## Adjustment of biaxial strain in the (110) plane to obtain a given band gap in LiH2N (I-4)

This section determines the biaxial strain in the (110) plane at which the band gap of LiH2N (I-4) reaches 3.306 eV, within 0.009 eV. The question is answered by calculations with PBEsol in SIESTA. Calculations can be performed only at the following settings: -4.5, -3, -1.5 and 0 %.

The search begins at 0 %, where the result is 3.175 eV. At the limit of the range the value obtained was lower than required. The search therefore moves inward to -1.5 %, for which the calculation gives 3.248 eV. According to a linear estimate from the last two runs, the target lies at about -2.7 %. The calculation is carried out at -3 %, the nearest available setting, and produces 3.302 eV. This agrees with the target within the tolerance, so no further calculation is required.

All of the runs are collected below, in the sequence in which they were made.

```
strain (%)  band gap (eV)
0                   3.175
-1.5                3.248
-3                  3.302
```